Which of 14 crystals that contain chlorine has an elastic constant C13 of 15.3 GPa, within 1.0 GPa? The elastic constant C13 is calculated for one candidate at a time, with PET-OMat-S in UPET.

Earlier calculations report the formation energy for all candidates. The values are collected in the following table.

```
candidate,formation energy (eV/atom)
Cs2CdPbBr5Cl (P4/mmm),-1.4398
Li3AuCl4 (I4/mmm),-1.4423
Cs2KLiCl4 (P4mm),-2.0302
KBa2PCl2 (P-6m2),-1.7688
K3BaSe2Cl (P4/mmm),-1.5522
Ni2PCl (P-4m2),-0.2831
Fe2NCl (P3m1),-0.1833
BaHfCCl (R3m),-0.8637
NaAgCl2 (R-3m),-1.2557
K3NaCuCl6 (R-3m),-1.6414
NaLiCl2 (P4/mmm),-1.9219
CsTlICl (P4mm),-1.4395
Cu3Ag2BrCl4 (R3m),-0.5010
Ca10As5Br4Cl (R-3m),-1.6237
```

For crystals that contain chlorine, earlier results link the formation energy and the elastic constant C13. A higher formation energy mostly means a higher elastic constant C13. The choice of candidates follows this rule.

For Cs2KLiCl4, the first candidate, the calculated elastic constant C13 is 8.1 GPa. The value falls short of the target. KBa2PCl2, whose formation energy is higher at -1.7688 eV/atom, is calculated next. It gives 6.0 GPa. Against the rule of thumb, KBa2PCl2 gives a value further from the target. The formation energy does not tell the whole story. We continue. Since the value is too low, we move to a higher formation energy. The candidate is Li3AuCl4 (-1.4423 eV/atom), which gives 23.3 GPa. A straight line through the last two points suggests a formation energy of about -1.5933 eV/atom. The candidate left that comes nearest is Ca10As5Br4Cl, with -1.6237 eV/atom. It gives 15.2 GPa. The result is close enough to the target of 15.3 GPa. This crystal is the answer, found after four runs.